### A screen of crystals that contain lutetium for a target band gap

Using PBE in Quantum ESPRESSO, we went through 12 crystals that contain lutetium one candidate at a time, looking for one with a band gap of 4.800 eV, within 0.200 eV.

Earlier calculations give the formation energy for every candidate, as summarised in the following table.

| candidate | formation energy (eV/atom) |
|---|---|
| LuScS3 (R-3c) | -1.74 |
| LaLuAl2O6 (P4/mmm) | -3.19 |
| LuScSiGeO7 (P1) | -2.88 |
| LuSc6AlN8 (Pmm2) | -1.79 |
| LuYGa2O6 (P4/mmm) | -2.35 |
| LaLuO3 (cubic perovskite) | -3.20 |
| LuInAg2 (Heusler) | -0.37 |
| Lu2Si2O7 (C2/m) | -3.26 |
| NaLuBiI (P4/mmm) | -0.88 |
| LaLu2TiO6 (P3m1) | -3.21 |
| LuAlN2 (I4_1/amd) | -1.37 |
| LuClO (P4/nmm) | -3.11 |

Earlier work on crystals that contain lutetium shows that their formation energy and band gap mostly move in opposite directions: a higher formation energy tends to mean a smaller band gap. This informs our choice. For LuAlN2, the first candidate, we obtain 1.399 eV. Since the value is too low, the next candidate should have a lower formation energy. We chose LaLuO3, with -3.20 eV/atom, and found 2.361 eV. To bring the result up, we pick a crystal with a lower formation energy, namely Lu2Si2O7 (-3.26 eV/atom), and obtain 4.902 eV. The result falls within the tolerance, so this is the crystal the search was after.